Among 11 crystals of three elements, I looked for one with a maximum zone-centre phonon frequency without LO shift of 290.8 cm⁻¹ within 10.0 cm⁻¹, calculating the maximum zone-centre phonon frequency without LO shift with LDA in VASP 6.6.1 for one candidate at a time. Table 1 lists the bulk modulus of each candidate, taken from earlier calculations.

| candidate | structure | bulk modulus (GPa) |
|---|---|---|
| SiPbO3 | cubic perovskite | 236.5 |
| ScInN2 | C2/m | 208.9 |
| Sc2ZnO4 | spinel | 176.4 |
| CuSbCl4 | P2/m | 40.0 |
| HfNbN2 | P-6m2 | 327.3 |
| Al4PN3 | P-43m | 162.3 |
| ScAlN2 | P4/mmm | 240.7 |
| Al5GaN6 | P31m | 209.8 |
| TaNbC2 | P-6m2 | 310.1 |
| Mg2VO4 | spinel | 180.3 |
| LiPd2Ge | Heusler | 155.6 |

Within crystals of three elements, earlier calculations show that the maximum zone-centre phonon frequency without LO shift mostly rises together with the bulk modulus, such that a higher bulk modulus means a higher maximum zone-centre phonon frequency without LO shift. The search followed this trend.

I started the search with Mg2VO4, whose maximum zone-centre phonon frequency without LO shift came out as 780.3 cm⁻¹.

The value exceeds the target. I therefore chose a candidate with a lower bulk modulus, namely CuSbCl4 (40.0 GPa), and obtained 287.7 cm⁻¹.

With this result inside the tolerance, I identified this crystal as the one sought.